The aim is to find, among 13 crystals that contain lithium, a crystal with a band gap of 9.93 eV, to within 0.30 eV. Each candidate is calculated in turn with evGW0@r2SCAN in VASP 6.6.1. The crystal structures were relaxed beforehand with PBEsol. Below, I list the known mean atomic mass of every candidate.

| candidate | structure | mean atomic mass (u) |
|---|---|---|
| Li4GeO4 | Cmcm | 18.27 |
| Li4Mg4BiAs3 | P-43m | 46.56 |
| Li8GeSnO8 | Amm2 | 20.83 |
| LiMgBi | half-Heusler | 80.08 |
| Li3Al2GaO6 | C2/m | 20.04 |
| LiAlO2 | R-3m | 16.48 |
| Li4SnO4 | Cmcm | 23.39 |
| Li2Mg2BiAs | P-4m2 | 57.73 |
| Li3AlGa2O6 | C2/m | 23.60 |
| LiHS | Pmc2_1 | 13.34 |
| LiMgAs | half-Heusler | 35.39 |
| LiGaO2 | R-3m | 27.17 |
| Li4Mg4Bi3As | P-43m | 68.90 |

Earlier results for crystals that contain lithium show that those with a higher mean atomic mass mostly have a smaller band gap. I use this to guide the choice.

The search begins with Li8GeSnO8, with a band gap of 6.24 eV. That is too low, so I turn to a crystal with a lower mean atomic mass: LiAlO2, at 16.48 u. It gives 9.77 eV. That puts it within the tolerance of the target, so this is the crystal sought, found after two runs.